We search 13 crystals of space group Cm that contain selenium for one whose Debye temperature equals 192.2 K within 6.0 K. Each candidate requires a calculation with MACE-MPA-0, carried out in MACE 0.3.16.

The mean atomic mass is already known for each candidate and is listed below.

| candidate | mean atomic mass (u) |
|---|---|
| Nb5Se3S | 81.5 |
| Zn3Be3TeSe5 | 62.1 |
| CdPb3Te2Se2 | 143.4 |
| ScInSe3 | 79.3 |
| Zn3CdHg2Se6 | 98.6 |
| Cd6TeSe4S | 95.8 |
| ZnPb3Se2S2 | 113.6 |
| Cu2HgSnSeS3 | 77.7 |
| Cd6TeSe5 | 99.7 |
| Zn4Cd2Se3S3 | 68.3 |
| ZnHg2Se2S | 109.4 |
| Mg2ZnCd3Te2Se4 | 85.2 |
| MgZnSe2 | 61.9 |

Among crystals of space group Cm that contain selenium, a higher mean atomic mass has mostly been found together with a lower Debye temperature in earlier results. The search makes use of this.

For MgZnSe2, taken first, the result is 250.0 K. The value is above the target, which points to a higher mean atomic mass. Accordingly, Nb5Se3S (mean atomic mass 81.5 u) is calculated and gives 329.7 K. The result for Nb5Se3S moved away from the target, against the rule of thumb, so the mean atomic mass is not all that counts. The search continues. Since the value lies above the target, ZnPb3Se2S2 follows, with its higher mean atomic mass of 113.6 u. It yields 98.1 K. From the last two results, a linear estimate places the target near a mean atomic mass of 100.6 u. Cd6TeSe5, with 99.7 u, is the nearest candidate left and gives 167.8 K. A straight line through the last two results puts the target at a mean atomic mass of about 94.8 u. Of the remaining candidates, Cd6TeSe4S comes nearest (95.8 u), and it gives 172.8 K. This is too low, so a crystal with a lower mean atomic mass is chosen next: Mg2ZnCd3Te2Se4, with a mean atomic mass of 85.2 u. It gives 198.2 K. With this value the target of 192.2 K is met within the tolerance, and this crystal is taken as the one sought.